The task is to find the biaxial strain in the (100) plane at which the in-plane stress of HfPtSe4 (P2/m) reaches -0.74 GPa, within 0.10 GPa. We answer this with MACE-MPA-0+D3(BJ) calculations in MACE. Calculations are limited to this set: -1.6, -0.8, +0.8 and +1.6 %.

Starting at +1.6 %, we obtain 1.47 GPa. We know that more stretching needs more tensile stress. With the current value too high, that points towards -0.8 %, and the run there gives -0.71 GPa. This value is close enough to the target, and we stop after two runs.